## How the strain along [0001] under uniaxial stress sets the uniaxial stress of Ga3InTe2Se2 (P3m1)

To find the strain along [0001] under uniaxial stress for which the uniaxial stress of Ga3InTe2Se2 (P3m1) equals -0.300 GPa within 0.060 GPa, we run a series of PBE+D3(BJ) calculations in GPAW. Runs can be carried out at -2, -1, +1 and +2 % but not in between or beyond these settings.

A first calculation at -2 % yields -0.696 GPa. So far the value is too low. Since more stretching needs more tensile stress, the next run moves to the side that this points to, with +1 %, and gives 0.273 GPa. A linear estimate from the last two results puts the target near -0.8 %. We therefore run at -1 %, the closest available setting, and obtain -0.323 GPa. The result falls within the tolerance, which completes the search in three runs.